For ZrWMo2N4 (P2/m), the pressure is sought at which the lattice parameter c comes to 5.773 Å, within 0.001 Å. Each run is a calculation with r2SCAN in VASP. The set of settings at which calculations were possible is limited to 0, 1.5, 3 and 4.5 GPa.

At 0 GPa, the initial run yields 5.775 Å.

The value obtained so far is too high. Since pressure usually shortens the lattice parameters, the next run uses 1.5 GPa, which gives 5.769 Å.

Between the adjacent settings 0 GPa and 1.5 GPa the result passes the target of 5.773 Å, but neither lies within the tolerance. The nearest result is that of 0 GPa, namely 5.775 Å. By linear interpolation, the target would be reached at about 0.5 GPa.